**Screening crystals that contain nitrogen for a given density**

Using PET-OMAD-S in UPET 0.3.1, I calculate the density of one candidate at a time, looking among 14 crystals that contain nitrogen for a value of 6.7 g/cm³ within 0.1 g/cm³. The table shows the mean atomic mass, which is known for all candidates.

| candidate | mean atomic mass (u) |
|---|---|
| Ga3AlN4 (Pm) | 37 |
| Sc2GaBN4 (P3m1) | 28 |
| ZrTi3N4 (C2/m) | 36 |
| Y2Sc3N5 (R-3m) | 38 |
| Al7BN8 (Cm) | 19 |
| Hf2NbCN2 (I4mm) | 82 |
| Sc4AlInN6 (C2/m) | 34 |
| Sc3GaIn3N7 (R3m) | 46 |
| Y3In2BN6 (P4mm) | 49 |
| TiVMoN3 (P3m1) | 39 |
| YScAlN3 (C2/m) | 34 |
| Nb3Al3N8 (R-3m) | 34 |
| YSc2Al2N5 (R-3m) | 30 |
| YSc2AlN4 (Pmmm) | 33 |

For crystals that contain nitrogen, earlier results show mean atomic mass and density mostly rising together: a higher mean atomic mass usually means a higher density. I pick candidates accordingly. I start with YScAlN3, which gives 4.9 g/cm³. The result is below the target. Next is Sc3GaIn3N7, whose mean atomic mass is higher at 46 u. It gives 6.7 g/cm³. That puts it within the tolerance of the target, so this is the crystal sought, found after two runs.